### Dependence of the density of Zr2Ti3N5 (I4/mmm) on biaxial strain in the (001) plane

The task is to locate the biaxial strain in the (001) plane for which the density of Zr2Ti3N5 (I4/mmm) equals 6.37 g/cm³, with a tolerance of 0.01 g/cm³. All runs use PBEsol in VASP. Runs can be carried out at -1.5, -0.75, 0, +0.75 and +1.5 %, and at no other settings.

Starting at 0 %, the calculation returns 6.29 g/cm³. It is known that stretching a crystal usually lowers its density. With the current value too low, the search therefore continues at -1.5 %, where the result is 6.44 g/cm³.

From a straight line through the latest two points, the target is expected at about -0.80 %. The next run therefore uses -0.75 %, the closest available setting, and yields 6.37 g/cm³. The result is close enough to the target value of 6.37 g/cm³, so the search ends after three runs.